The question addressed is at which biaxial strain in the (0001) plane the strain normal to the plane of GePbSe3 (P3m1) comes to -3.16 %, within 0.40 %. It is answered with rVV10 calculations in the unnamed code. No settings other than -3, -1.5, +1.5 and +3 % can be used for runs.

A first run is made at -1.5 % and gives 1.98 %. The value obtained so far is too high. Since a crystal that is stretched in a plane usually gets thinner across it, +3 % was run next, and -3.24 % was obtained. The result is close enough to -3.16 %, so the search is ended. In total, two runs were made.